### Selection by mean nearest-neighbour distance among crystals of space group R3m that contain lead

The mean nearest-neighbour distance of 13 crystals of space group R3m that contain lead is calculated one candidate at a time, with SevenNet-l3i5 in SevenNet, until one comes within 0.030 Å of 2.535 Å.

For each candidate, the mean atomic mass is known in advance. The values are:

```
candidate,mean atomic mass (u)
SiGe2Pb,95.14
TiSnPb2O6,67.70
Zn4PbTe2Se3,96.08
SiGePbC,79.98
CdPbSe2,119.39
BaTi2PbO6,53.63
HfTiPb2O6,73.68
ZrTiPb2O6,64.95
HgPbSeS,129.71
GaPd5Pb,115.57
ZrSnPb2O6,72.03
Hf2Sn2Pb3C3,125.20
Si12SnPbC2,42.93
```

Earlier results for crystals of space group R3m that contain lead show that a higher mean atomic mass mostly goes with a larger mean nearest-neighbour distance. This tendency guided the choice of candidates.

HgPbSeS is calculated first and gives 2.904 Å. The value exceeds the target. The next candidate therefore has a lower mean atomic mass: SiGe2Pb, at 95.14 u, which gives 2.530 Å. Its value lies within the tolerance, and it is thus the crystal sought.